**Screening crystals that contain germanium for a chosen transverse speed of sound**

Which of 10 crystals that contain germanium has a transverse speed of sound of 3.6 km/s, within 0.1 km/s? The transverse speed of sound is computed one candidate at a time with PBE in the unnamed code.

The table gives the mean atomic mass, known beforehand for all candidates.

| candidate | structure | mean atomic mass (u) |
|---|---|---|
| Si4Ge4SnC | Imm2 | 53 |
| ZrGeO4 | P2/c | 38 |
| NiPd2IrGe2 | P2_1/m | 102 |
| AlRu2Ge | P4/mmm | 75 |
| MgZnGe4O10 | Amm2 | 34 |
| Hf3GeO8 | C2 | 61 |
| Ge3SnTe2Se2 | Pm | 94 |
| Hf2GeN4 | I-42d | 69 |
| ZrTiGe | Cmcm | 71 |
| MgGe2O5 | Cmcm | 31 |

Going by past results for crystals that contain germanium, those with a higher mean atomic mass mostly show a lower transverse speed of sound, and the candidate is chosen accordingly.

First candidate Hf2GeN4, result 2.8 km/s. As the value fell short of the target, ZrGeO4, whose mean atomic mass is lower at 38 u, was calculated next and gave 3.0 km/s. Too low. A lower mean atomic mass should help, so the next candidate is MgGe2O5, with a mean atomic mass of 31 u. It gives 3.9 km/s. By a linear estimate the target needs a mean atomic mass of about 33 u. I ran MgZnGe4O10 (34 u), the nearest remaining, and got 3.6 km/s. This crystal fits, so the search stops.